# Tuning the pressure to reach a chosen mean nearest-neighbour distance in HfTiNb2O8 (Pm)

The goal is a mean nearest-neighbour distance of 1.9939 Å for HfTiNb2O8 (Pm), within 0.0010 Å. We look for the pressure that gives it. The runs use r2SCAN in VASP 6.6.1. Nothing between the listed points is computed. The available settings are 0, 2, 4 and 8 GPa.

The first run is at 8 GPa. It gives 1.9745 Å. Right now we are too low. From physics, pressure usually brings the atoms closer together. So the next run should use 2 GPa. That run gives 1.9890 Å.

The last two runs define a straight line. That line reaches the target around 0.0 GPa. So we go to 0 GPa, which gives 1.9941 Å. This is close enough to 1.9939 Å. We are done, after three runs.